# Adjusting the biaxial strain in the (111) plane to obtain a given band gap in SrS (rock salt)

I looked for the biaxial strain in the (111) plane at which the band gap of SrS (rock salt) reaches 2.54 eV, within 0.01 eV, by calculating it with LDA in PySCF. All calculations used structures that had previously been relaxed with PBEsol. Only 0, +1.5, +3 and +4.5 % can be used as settings.

The first run, at 0 %, gives 2.57 eV. First run: an extreme setting, and the value is too high. There is nothing further out in that direction, so the search moves the other way. +3 % gives 2.50 eV. Drawing a straight line through the two most recent results puts the target at roughly +1.3 %. The nearest setting I can use is +1.5 %. It gives 2.54 eV. This is within the tolerance of the target, so I stopped the search here.